Search over the pressure for a desired minimum direct gap of ScAlGa2N4 (P-42m)

This search looks for the pressure that brings the minimum direct gap of ScAlGa2N4 (P-42m) to 3.321 eV, with a tolerance of 0.030 eV, using PBE calculations run in CP2K. The geometries were taken from an earlier relaxation with PBEsol. The calculations are restricted to the following settings: 0, 4, 8, 12 and 16 GPa.

Starting at 16 GPa, we obtain 3.462 eV. Since the value from the first run is too high and that run already used the end of the range, every remaining candidate lies on one side. The next candidate, 8 GPa, gives 3.208 eV. From a straight line through the latest two values, the target falls at roughly 11.6 GPa. Running the nearest setting, 12 GPa, gives 3.339 eV. This lies within the tolerance, which completes the search.